### The share of Ni replaced by Pd that gives Co2Ni3Si10 (Immm) a chosen lattice parameter a

The question here is at which share of Ni replaced by Pd the lattice parameter a of Co2Ni3Si10 (Immm) reaches 3.777 Å, within 0.005 Å. It is answered with r2SCAN calculations in VASP 6.6.1. Calculations for this entry are available only at 0, 33.3, 66.7 and 100 %.

The first run, at 100 %, gives 3.885 Å. Too high at the extreme setting, so the next run moves inward. At 66.7 % the result is 3.835 Å. By a linear estimate from the last two runs, the target should lie near 28 %. Using the closest available setting, 33.3 %, gives 3.810 Å.

Since the target has not yet been reached, the search continues in the same direction to 0 %, where the result is 3.775 Å. This meets the target of 3.777 Å within the tolerance, and the search is complete. Exactly 3.777 Å would correspond, by interpolation between the runs, to about 1.9 %.

Below, the same runs are set out one per row, following the order in which they were made.

| share replaced (%) | a (Å) |
|---|---|
| 100 | 3.885 |
| 66.7 | 3.835 |
| 33.3 | 3.810 |
| 0 | 3.775 |